### Screening crystals that contain lead by minimum direct gap

Which of 10 crystals that contain lead has a minimum direct gap of 2.4 eV, within 0.1 eV? We calculate the minimum direct gap for one candidate at a time, with HSE06 in VASP. PBEsol provides the relaxed structures. The calculations here start from them.

We already know the mean atomic mass for each candidate:

```
candidate     structure  mean atomic mass (u)
Cs2Pb2Br3Cl3      P-4m2                102.63
Pb2SeS             P2/m                131.36
Ca2TiPbO6         Fm-3m                 43.12
Li2GePbS4           I-4                 52.74
InPbI3             Cmcm                140.54
Si3Ge5SnPb           P1                 77.33
Pb3SeS2            Immm                127.45
MgPb7S8            P2/m                108.20
ZrHf2Pb3O9       P4/mmm                 80.92
KTlPb2I6         P4/mmm                141.93
```

Earlier data on crystals that contain lead show a trend. Those with a higher mean atomic mass mostly have a smaller minimum direct gap. We let this trend guide the search.

First we calculate Pb3SeS2. We get 0.7 eV. The value falls short. We choose ZrHf2Pb3O9, whose mean atomic mass of 80.92 u is lower. The calculation yields 3.5 eV. A straight line through the last two results puts the target at a mean atomic mass of about 99.20 u. Cs2Pb2Br3Cl3 comes nearest among those left, with 102.63 u. It gives 2.4 eV. So this crystal is the one we want. The search ends.